Finding the share of In replaced by Ga that gives AlIn2As3 (Pm) a target lattice parameter b

For AlIn2As3 (Pm), the lattice parameter b should come to 4.21 Å, within 0.01 Å. Calculations with PET-OMat-S in UPET determine the share of In replaced by Ga needed. Calculations are available only at the following settings: 0, 25, 50, 75 and 100 %.

Starting at 0 %, the run gives 4.26 Å.
Starting at an extreme setting gave a value above the target. The remaining candidates therefore all lie on one side, and 25 % is tried next. The result is 4.22 Å.
With this value inside the tolerance, no further runs are needed.